Finding the biaxial strain in the (100) plane that gives VW3Si6Ge2 (Cm) the wanted mean nearest-neighbour distance

The question is at which biaxial strain in the (100) plane the mean nearest-neighbour distance of VW3Si6Ge2 (Cm) comes to 2.595 Å, within 0.001 Å. It is settled by PBEsol calculations run in CP2K 2026.2. We can run at -2, -1, 0, +1 and +2 %, nothing in between.

Run one is at 0 % and gives 2.592 Å.

Current result too low, and stretching a crystal usually moves its atoms apart, so the search moves to +1 %. Result: 2.597 Å. Search ends without a match. 2.595 Å lies between the results of the neighbours 0 % and +1 %, yet both miss the tolerance. +1 % comes closest at 2.597 Å, and linear interpolation puts the target near +0.6 %.